The density of crystals of space group Cmmm: a search for a target value

Calculations with AM05 in VASP are used to identify which of 14 crystals of space group Cmmm reaches a density of 9.69 g/cm³, within 0.30 g/cm³, by taking the candidates one at a time. We already have the mean atomic mass for all candidates, and it is listed below.

```json
[
  {"candidate": "NbCo2Mo", "mean atomic mass (u)": 77},
  {"candidate": "Hf3TiGe4", "mean atomic mass (u)": 109},
  {"candidate": "TiAl2", "mean atomic mass (u)": 34},
  {"candidate": "TiSiGe2O8", "mean atomic mass (u)": 29},
  {"candidate": "TiMo3", "mean atomic mass (u)": 84},
  {"candidate": "Hf4CN3", "mean atomic mass (u)": 96},
  {"candidate": "Hf3TiC4", "mean atomic mass (u)": 79},
  {"candidate": "NbMo3", "mean atomic mass (u)": 95},
  {"candidate": "TaMo3", "mean atomic mass (u)": 117},
  {"candidate": "AlCo2Mo", "mean atomic mass (u)": 60},
  {"candidate": "Li7Pb2", "mean atomic mass (u)": 51},
  {"candidate": "HfTiSi2O8", "mean atomic mass (u)": 34},
  {"candidate": "Sn4TeSeS2", "mean atomic mass (u)": 93},
  {"candidate": "Al3Ni", "mean atomic mass (u)": 35}
]
```

Earlier results for crystals of space group Cmmm show that those with a higher mean atomic mass mostly have a higher density as well. This trend guides the choice of which candidate to try next. Taking TiSiGe2O8 first, we obtain 5.16 g/cm³. That result is too low, so a crystal with a higher mean atomic mass comes next: Hf3TiC4, whose mean atomic mass is 79 u. It gives 11.27 g/cm³. A straight line through the last two results puts the target at a mean atomic mass of about 66 u. Of the candidates left, AlCo2Mo comes nearest, at 60 u, and it gives 8.27 g/cm³. The linear estimate based on the two most recent results is a mean atomic mass of about 69 u. NbCo2Mo comes closest among the remaining crystals, at 77 u, and gives 9.85 g/cm³. With that, the search is over, since this crystal matches the target within the tolerance after four runs.